Screening crystals that contain iridium for a wanted formation energy

Goal: among 10 crystals that contain iridium, find one with a formation energy of -0.572 eV/atom (tolerance 0.030 eV/atom). Each candidate is calculated separately in VASP at the PBEsol level.

Known mean nearest-neighbour distance values for the candidates, from earlier calculations:

| candidate | structure | mean nearest-neighbour distance (Å) |
|---|---|---|
| SrCd4Ir | Pmma | 2.782 |
| AlCoCuIr | F-43m | 2.515 |
| TiAlCoIr | Pmmm | 2.581 |
| IrRuO4 | P2_1/c | 1.974 |
| NiIrRu2 | P-6m2 | 2.570 |
| TiIrRu2 | P4/mmm | 2.688 |
| Li3Zr2Ir3B | R3m | 2.223 |
| PtRhIr2 | P4/mmm | 2.637 |
| Co2IrSi6 | Immm | 2.320 |
| AuIrGe2 | Pmn2_1 | 2.485 |

Earlier results for crystals that contain iridium show that those with a larger mean nearest-neighbour distance mostly have a higher formation energy. This guides the choice. Starting with SrCd4Ir, the formation energy comes out at -0.154 eV/atom. To bring the value down, AlCoCuIr is chosen (mean nearest-neighbour distance 2.515 Å, smaller). Result: -0.254 eV/atom. The result is above target. Next comes Co2IrSi6, whose mean nearest-neighbour distance is smaller at 2.320 Å, and it gives -0.568 eV/atom. Match found. The search ends with this crystal.